At which biaxial strain in the (001) plane does the mean nearest-neighbour distance of Li2W2O7 (P-1) reach 1.8737 Å, within 0.0007 Å? Calculations with PET-OMat-S in UPET 0.3.1 answer this. The choice of setting is restricted to -2, -1, 0, +1 and +2 %.

First run: 0 %, with 1.8662 Å. So far the value is too low, and stretching a crystal usually moves its atoms apart. This points to +2 %, which gives 1.8736 Å. This meets the target within the tolerance, and no further runs are needed.